We seek the strain along [001] under uniaxial stress for which the calculated band gap of AlGa4Sb3AsP (Cm) equals 0.279 eV within 0.020 eV. All runs use PBE in VASP. Only the settings -3, -1.5, 0 and +3 % can be computed.

A first calculation at −3 % gives 0.340 eV. An extreme setting was used first, and the value it produced is above the target. Because no setting lies further out, the search proceeds inward to 0 %, which gives 0.176 eV. A straight line through the last two points puts the target near −1.9 %. We run at −1.5 %, the nearest available setting, and obtain 0.284 eV. The result lies within the tolerance of the target value, and the search stops after three runs.

In order of execution, the runs described above are as follows.

| strain (%) | band gap (eV) |
|---|---|
| −3 | 0.340 |
| 0 | 0.176 |
| −1.5 | 0.284 |